We seek a crystal among 12 crystals of space group P-43m that contain carbon with a lattice parameter a of 5.0670 Å, within 0.0500 Å. The lattice parameter a is computed for one candidate at a time. The calculations use PBEsol in GPAW 26.7.0.

Below, each candidate appears with its known mean atomic mass.

| candidate | mean atomic mass (u) |
|---|---|
| Li4Al3GaC4 | 18.9 |
| Si4GeC3 | 27.6 |
| Sn3C5 | 52.0 |
| Ta4GeC3 | 104.1 |
| ZrSn3C4 | 61.9 |
| Ti4GeC3 | 37.5 |
| SiSn3C4 | 54.0 |
| Ge4Sn3C | 82.3 |
| SiC7 | 14.0 |
| Ge7C | 65.1 |
| Ge3C5 | 34.7 |
| Si3C5 | 18.0 |

We limit the rule to crystals of space group P-43m that contain carbon. For these, earlier results show that a higher mean atomic mass mostly means a larger lattice parameter a. The next candidate is chosen accordingly.

We start with Ge7C. The result is 5.4133 Å. The value is too high. We choose Sn3C5, whose mean atomic mass is lower, at 52.0 u. It returns 4.6732 Å. The linear estimate from the last two results is a mean atomic mass of about 59.0 u. The closest remaining candidate is ZrSn3C4, with 61.9 u. Its result is 5.0390 Å. This crystal meets the target of 5.0670 Å. The search stops here.